For WMo3Se8 (P-6m2), the question is which strain along [1-100] under uniaxial stress gives a transverse strain of 0.11 %, to within 0.02 %. It is answered with rev-vdW-DF2 calculations in CP2K. No settings other than -1, -0.5, +0.5 and +1 % are available for calculation.

A first run at +0.5 % yields -0.10 %. The value so far is too low. Since a crystal that is stretched in one direction usually shrinks across it, the next setting is -1 %, which gives 0.22 %. A straight line through the last two runs reaches the target at about -0.48 %. The nearest available setting is -0.5 %, which gives 0.10 %. That meets the target of 0.11 % within the tolerance, and the search stops after three runs.